Which of 10 bismuth-doped crystals has a substitution energy of 1.57 eV, within 0.30 eV? The substitution energy is calculated for one candidate at a time, with PET-MAD-S 1.6 in UPET.

The following table gives the distance to the site's neighbours of each candidate. All values come from earlier calculations.

| candidate | crystal structure | defect | mean distance to neighbours (Å) |
|---|---|---|---|
| TaNb2CN2 | P3m1 | Bi-doped, cell of 24 atoms | 2.42 |
| Li3Ag3Sn2 | Pmm2 | Bi-doped, cell of 32 atoms | 3.02 |
| Sn2Pb3Se3S2 | Cm | Bi-doped, cell of 30 atoms | 2.92 |
| TiNb2MoN4 | P-6m2 | Bi-doped, cell of 32 atoms | 2.38 |
| HfTeS | – | Bi-doped, sheet, cell of 36 atoms | 3.09 |
| SnTe | rock salt | Bi-doped, cell of 32 atoms | 3.16 |
| Al | fcc | Bi-doped, cell of 36 atoms | 3.00 |
| PbSnS2 | P4/mmm | Bi-doped, cell of 32 atoms | 2.88 |
| In | I4/mmm | Bi-doped, cell of 32 atoms | 3.40 |
| Ta3CN2 | R32 | Bi-doped, cell of 24 atoms | 2.44 |

Known trend for bismuth-doped crystals: as distance to the site's neighbours rises, substitution energy mostly falls. The choice of candidates follows this.

Starting candidate: Bi-doped Ta3CN2, with 6.50 eV.

The value is too high, so the search moves to a larger distance to the site's neighbours. Bi-doped HfTeS has 3.09 Å, and its result is 1.85 eV.

This is the crystal that was looked for. The search ends here.